Screening crystals of space group I4mm by their minimum direct gap

Here 8 crystals of space group I4mm are checked one at a time for a minimum direct gap of 2.960 eV, to within 0.070 eV, using HSE06 in the unnamed plane-wave code. Before the calculations, each structure was relaxed with PBE.

The candidates and their known mean atomic mass are as follows.

```
candidate,mean atomic mass (u)
TiWO5,44.53
WSnO5,54.65
TiSnPb2O6,67.70
HfMoO5,50.63
TaVO5,44.56
WSiO5,41.70
HfWO5,63.19
ZrTiPb2O6,64.95
```

Among crystals of space group I4mm, a higher mean atomic mass has mostly gone with a larger minimum direct gap in earlier results. That guides the choice here.

For TaVO5, the first candidate, the calculation gives 1.347 eV. The value falls short, so we pick HfWO5, with a higher mean atomic mass of 63.19 u. Its result is 2.938 eV. Found it after two runs. The search ends.